This section asks one question. What pressure gives Al5CoCu3 (P2/m) a mean nearest-neighbour distance of 2.3799 Å, within 0.0020 Å? Runs with SevenNet-0 in SevenNet 0.13.0 settle it. We can compute results at 0, 2, 4 and 6 GPa, and at no other setting.

The search begins at 0 GPa, with a result of 2.4055 Å.

A value that is too high calls for a change of setting. Since pressure usually brings the atoms closer together, the change went toward 4 GPa. This gave 2.3802 Å. This matches the target within the tolerance, so the search ends after two runs.